The band gap of Ge (diamond) was to be brought to 1.1 eV, within 0.1 eV, by choosing the thickness of a hydrogen-capped film with (001) faces. Each run used PBEsol in SIESTA. All structures were taken from prior relaxations with PBE. Runs were possible only at 4.3, 8.6, 13 and 17.3 Å.

The search started at 13 Å, which gave 0.7 eV.

One run below the target left the direction open, so the next was made at 8.6 Å. It gave 1.1 eV.

This was close enough to 1.1 eV to end the search. In total it took two runs.